Which of the 15 crystals that contain aluminium has a Young's modulus within 10 GPa of 324 GPa? I calculated the candidates in turn with PET-OMAD-S+D3(BJ), using UPET 0.3.1.

From earlier calculations, the volume per atom is already available for all candidates:

```
candidate           volume per atom (Å³)
Al2GaSbAs2 (I-4m2)                24.068
Sc2AlGa2N5 (R3m)                   9.664
Al4GaP5 (Cm)                      19.881
Al3In5P4N4 (P3m1)                 17.814
Al5GaP4N2 (Cm)                    16.173
Al4Se3S (P3m1)                    22.526
YAl2InN4 (R3m)                    10.594
AlGa3BiAs3 (Amm2)                 23.971
ScAl3N4 (Pm-3m)                    8.977
AlIn2AsP2 (P3m1)                  23.838
Al5AsP4 (I-4)                     20.378
Sc2Al3InN6 (Amm2)                  9.890
AlB2Sb3 (C222_1)                  20.601
Al5GaAs2P4 (Cm)                   20.628
Sc2AlInN4 (C2/m)                  10.556
```

The choice of the next candidate is guided by earlier results for crystals that contain aluminium, in which a larger volume per atom mostly coincided with a lower Young's modulus. For the first candidate, Al5GaAs2P4, the Young's modulus comes out as 101 GPa. The value is too low. Moving to a smaller volume per atom, the next candidate was YAl2InN4, with 10.594 Å³, and it gave 320 GPa. This crystal is accordingly the one that was being looked for, and no further candidates need to be examined.